At which biaxial strain in the (111) plane does the volume per atom of ZnSe (zinc blende) come to 24.3 Å³, to within 0.1 Å³? This is answered here by PET-OMat-S calculations using UPET. The available settings are restricted to -1, 0, +1 and +2 %.

The initial run is carried out at -1 % and gives 23.3 Å³.
The current value being too low, the next setting is taken on the side indicated by the fact that stretching a crystal usually gives it more volume. At 0 %, 23.6 Å³ is found.
A linear estimate from the last two results places the target near +2.3 %. The closest setting available is +2 %, which yields 24.3 Å³.
The result agrees with the target, 24.3 Å³, to within the tolerance. The search is therefore stopped.